**GaInTe2 (I222): density as controlled by pressure**

The question addressed here is what pressure gives GaInTe2 (I222) a density of 6.11 g/cm³, to within 0.02 g/cm³. Each step is a calculation with r2SCAN, carried out in VASP. The available settings are limited to 0, 0.5, 1 and 2 GPa.

The first run, at 0 GPa, gives 5.89 g/cm³.

The current value is too low, and pressure raises the density. The search therefore continued with 0.5 GPa, which produced 6.01 g/cm³.

From a linear estimate the target should lie at roughly 0.92 GPa. The run is made at 1 GPa, the closest available setting, and returns 6.12 g/cm³.

This meets the target within the tolerance, and the search finished after three runs.